For SrHfAl2O6 (Imm2), at which strain along [100] under uniaxial stress does the band gap come to 4.21 eV within 0.01 eV? This is settled by PBE calculations in Quantum ESPRESSO. Only -4.5, -3, -1.5 and 0 % are on offer as run settings.

First run at 0 %: 4.14 eV. Value too low on the first run, at the limit of the range. With only one side left to try, -1.5 % is the obvious next step. It returns 4.18 eV. Drawing a straight line through the last two points puts the target near -2.6 %. We run the nearest available setting, -3 %, and get 4.21 eV. -3 % gives 4.21 eV, close enough to 4.21 eV. Search closed after three runs.